To locate the share of Te replaced by Bi giving a lattice parameter a of 3.9372 Å (within 0.0020 Å) for BeTe (wurtzite), a series of PBEsol calculations was run in VASP. The grid of settings comprised 0, 5.56, 12.5 and 25 % only.

A first calculation was made at 25 % and gave 3.9168 Å. The starting run was made at the end of the available range, and its value was too low. Only settings on one side were left, and 5.56 % was tried next. It gave 3.9456 Å. A straight line through the last two runs reached the target at about 11.2 %. The nearest available setting was 12.5 %, which gave 3.9383 Å. The result met the target of 3.9372 Å within the tolerance, so no further runs were made.